Finding the pressure at which NiSi2 (fluorite) reaches a target minimum optical phonon frequency

Calculations with PET-MAD-S 1.6 in UPET are used to find the pressure at which the minimum optical phonon frequency of NiSi2 (fluorite) equals 378 cm⁻¹ within 3 cm⁻¹. The choice is limited to 0, 4, 8, 12 and 16 GPa, since calculations are possible at these settings and at no others.

First, 0 GPa: the run gives 325 cm⁻¹. The opening run, at the extreme setting, gave a value below the target. That leaves settings on a single side, and 4 GPa came next, with a result of 339 cm⁻¹.

The last two runs, joined by a straight line, point to about 15.1 GPa. At 16 GPa, the nearest available setting, the result is 377 cm⁻¹. That result is within the tolerance, and the search stops after three runs.

For reference, the runs described so far are listed below in the order of their execution.

\begin{tabular}{lr}
\hline
pressure (GPa) & min. optical phonon at Γ (cm⁻¹) \\
\hline
0 & 325 \\
4 & 339 \\
16 & 377 \\
\hline
\end{tabular}